The goal is the biaxial strain in the (001) plane at which AlGaInP3 (Imm2) has a density of 3.63 g/cm³, to within 0.01 g/cm³. Runs use MACE-MPA-0 in MACE 0.3.16. Runs are restricted to -1.5, 0, +1.5 and +3 %, and no other settings can be requested.

The search begins at 0 %, with a result of 3.72 g/cm³.
The current result is too high, and stretching a crystal usually lowers its density. The search therefore moves to +3 % and obtains 3.63 g/cm³.
With 3.63 g/cm³ at +3 %, the target of 3.63 g/cm³ is reached after two runs.